Screening crystals that contain aluminium by minimum direct gap

Target: minimum direct gap of 6.1 eV, tolerance 0.2 eV, among 11 crystals that contain aluminium. Minimum direct gap is computed per candidate, using PBE0@PBE in GPAW 26.7.0. The crystal structures used here had been relaxed with PBE.

Mean atomic mass, already available, per candidate:

| candidate | mean atomic mass (u) |
|---|---|
| AlInAs2 (R3m) | 72.9 |
| Al3Ga2As2P3 (Cm) | 46.3 |
| Al2GaP3 (I-4m2) | 36.1 |
| YAlO3 (R-3c) | 32.8 |
| Al3As2PO12 (C2) | 25.2 |
| Al2GaInP4 (Pm) | 45.3 |
| AlIn2N3 (I-4m2) | 49.8 |
| AlIn2P3 (I-4m2) | 58.3 |
| Li2ZrAlBO6 (R3m) | 21.7 |
| TaAlO4 (I4_1md) | 45.3 |
| AlBi3O6 (R3) | 75.0 |

Guide for the selection: in earlier results for crystals that contain aluminium, mean atomic masses and minimum direct gaps mostly move in opposite directions.

First candidate: AlInAs2. Minimum direct gap: 1.7 eV.

Result too low. Next candidate YAlO3, mean atomic mass 32.8 u, lower than before. Result 7.7 eV.

This is too high, so a crystal with a higher mean atomic mass comes next: Al2GaInP4, whose mean atomic mass is 45.3 u. It gives 2.8 eV.

Linear estimate: mean atomic mass near 36.9 u. Al2GaP3, at 36.1 u, is nearest among those left and gives 3.2 eV.

Search closed without a match. From the results so far and the selection rule, the wanted crystal should have a mean atomic mass between 32.8 u and 36.1 u, but none of the untried candidates falls in that range. Closest result: 7.7 eV for YAlO3.